# Selection of a crystal with a target density from crystals that contain sulfur

Which of 11 crystals that contain sulfur has a density of 4.53 g/cm³, within 0.30 g/cm³? The candidates are calculated one by one with PBE in VASP.

Prior to the search, the mean atomic mass of each candidate is known. These values are given below.

| candidate | structure | mean atomic mass (u) |
|---|---|---|
| ScPt3S | P-6m2 | 132.45 |
| Mg2BeS5 | P4/mmm | 27.24 |
| RbSbS3 | cubic perovskite | 60.68 |
| BeCd2S3 | P6mm | 55.00 |
| Mg3BeS | Pm-3m | 22.80 |
| NbWS4 | P4/mmm | 67.50 |
| Au3SbS3 | P-3m1 | 115.55 |
| Y3S | P4/mmm | 74.69 |
| Be3S5 | Pm-3m | 23.42 |
| ZnS | P3m1 | 48.72 |
| Na4AgS3 | P1 | 37.00 |

Earlier results for crystals that contain sulfur show that those with a higher mean atomic mass mostly have a higher density. This guides the choice of candidates.

The first crystal calculated is Au3SbS3, with the result 9.74 g/cm³. Since the value is too high, a candidate with a lower mean atomic mass follows, namely RbSbS3 with 60.68 u. The calculation gives 3.27 g/cm³. A straight line through the last two results puts the target at a mean atomic mass of about 71.37 u. Of those left, Y3S comes nearest (74.69 u), and it gives 4.74 g/cm³. The search is complete, since this crystal meets the target, 4.53 g/cm³.